**Finding the pressure that gives LiZnPS4 (I-4) a chosen lattice parameter c**

This search looks for the pressure that gives LiZnPS4 (I-4) a lattice parameter c of 8.6612 Å ± 0.0100 Å. The runs are made with PBEsol in VASP. The available settings are limited to 0, 1.5, 3 and 4.5 GPa.

The search begins at 0 GPa, which gives 8.8912 Å. So far the value is too high. It is known that pressure usually shortens the lattice parameters. This points to 3 GPa as the next setting. The result is 8.7301 Å. The linear estimate from the last two runs is about 4.3 GPa. The next run uses the nearest available setting, 4.5 GPa, and gives 8.6554 Å. This is within the tolerance of the target. The search ends with three runs in total.